At what share of Ti replaced by W does the density of TiCu (P4/nmm) reach 6.722 g/cm³, within 0.400 g/cm³? Calculations with PET-MAD-S 1.6 in UPET 0.3.1 answer the question. The calculations could be run only at 0, 25, 50, 75 and 100 %.

The first run, at 50 %, gives 10.733 g/cm³. So far the value is too high. To learn which way to move, we also run at 75 %. That gives 12.642 g/cm³.

Wrong direction, then. The search switches to the other side, at 25 %, which yields 8.647 g/cm³. A straight line through the last two runs reaches the target at about 1 %. The nearest available setting is 0 %, which gives 6.543 g/cm³. This meets the target closely enough, and the search ends.